The target is a density of 13.647 g/cm³ for TiTa5Ru6 (P2/m), with a tolerance of 0.020 g/cm³. The setting to be varied is the biaxial strain in the (010) plane. All runs use MACE-MPA-0 in MACE. Calculations are available only at the following settings: -3, -2, -1 and 0 %.

The first run, at -3 %, gives 14.020 g/cm³. The current value is too high. We recall that stretching a crystal usually lowers its density. This points to -2 % as the next setting, and the calculation gives 13.901 g/cm³.

On a linear estimate, the target lies at about +0.1 %. The nearest setting we can use is 0 %. There the value is 13.644 g/cm³. That value falls within the tolerance, and the search stops here.